# Searching crystals that contain gallium for a given mean nearest-neighbour distance

Candidates: 16 crystals that contain gallium. Target mean nearest-neighbour distance: 2.4794 Å, within 0.0200 Å. Method: PET-OMAD-S in UPET, one candidate at a time.

The table below gives the known mean atomic mass of each candidate.

```
candidate	structure	mean atomic mass (u)
Ga3In3Sb2AsP3	Cm	80.4
Ga2Pt	antifluorite	111.5
Y2AlGaN4	Pmm2	41.3
Al6GaInAs8	Imm2	59.1
Al5GaAs5P	Pm	50.9
Ga4SbAs2P3	Cm	64.3
GaN	rock salt	41.9
Al2GaAs2N	I-4m2	47.9
Ga3AlAs4	Cc	67.0
LaGa2N3	P-3m1	53.4
Ga2SbAs	P3m1	84.0
AlGaSbP	P3m1	62.4
Ga2Se3	Pnma	75.3
AlGa3InP5	R3m	50.6
SrGa2CdPd	P4/nmm	89.2
NaGaS2	I-42d	39.2
```

Earlier results cover crystals that contain gallium. In these, the mean nearest-neighbour distance is mostly larger where the mean atomic mass is higher. The search uses this as a guide. Al5GaAs5P is calculated first. It gives 2.4276 Å. This undershoots. The search turns to Al6GaInAs8, whose mean atomic mass is higher at 59.1 u. The result is 2.4672 Å. This crystal meets the target of 2.4794 Å. The search stops.